### The mean nearest-neighbour distance of crystals of space group P3m1 that contain silicon and the search for a target value

Among 12 crystals of space group P3m1 that contain silicon, a crystal with a mean nearest-neighbour distance of 2.6238 Å is sought, with a tolerance of 0.0200 Å. Each candidate is calculated in turn, using PET-OMAD-S in UPET.

The mean atomic mass of each candidate is already known and listed below.

```
candidate      mean atomic mass (u)
NbSi5Ge3C3                       41
NbSi7C8                          24
Si3GeSn2C4                       44
ZrSi5C6                          25
CaAlSiH                          24
SiGePbC                          80
NbSiC2                           36
Si7C                             26
SiGe                             50
Si3Ge2Sn                         58
Mg2TlHgPt2Si2                   112
SiGe2C                           46
```

Within crystals of space group P3m1 that contain silicon, earlier results show a trend. Those whose mean atomic mass is higher mostly have a mean nearest-neighbour distance that is larger. This trend guides which candidate is taken next. The first candidate, SiGe2C, gives 2.1018 Å. Since the result is too low, Mg2TlHgPt2Si2 is chosen next for its higher mean atomic mass of 112 u. It yields 2.6375 Å. This crystal is therefore the one that was sought.